Screening films that contain oxygen for a target electron affinity

The goal is an electron affinity of 5.6 eV, within 0.2 eV. We test 14 films that contain oxygen one by one, using HSE06@PBE in GPAW. We used structures relaxed with r2SCAN. Known values of band gap from earlier calculations:

| candidate | crystal structure | film | band gap (eV) |
|---|---|---|---|
| BaWO4(001) | I4_1/a | 9.4 Å | 6.33 |
| Au2O3(010) | Fdd2 | 6.4 Å | 1.03 |
| BSbO4(100) | I-4 | 9.6 Å | 4.46 |
| ZnSnO3(0001) | R-3 | 18.7 Å | 3.53 |
| LiBO2(010) | P2_1/c | 10.9 Å | 6.92 |
| Al2CO(11-20) | P-6m2 | 5.2 Å | 2.69 |
| TaRhO4(110) | I4_1md | 7.1 Å | 2.09 |
| ZrSO(100) | P4/nmm | 3.6 Å | 3.30 |
| KClO3(010) | P2_1/m | 14.0 Å | 6.85 |
| Si2N2O(110) | Cmc2_1 | 9.4 Å | 5.17 |
| SiGeO4(010) | Cmmm | 9.2 Å | 4.05 |
| GaAgO2(11-20) | R-3m | 7.5 Å | 1.92 |
| In2O3(010) | Pbcn | 5.5 Å | 1.97 |
| CO2(100) | P4_12_12 | 8.1 Å | 6.89 |

The choice follows a trend from earlier results for films that contain oxygen: where the band gap is larger, the electron affinity is mostly smaller.

The search begins with ZnSnO3(0001), which gives 4.7 eV.

Since the value is too low, we try TaRhO4(110). Its band gap of 2.09 eV is smaller. The result is 5.5 eV.

The target is met by TaRhO4(110), at 5.5 eV. In total, we made two runs.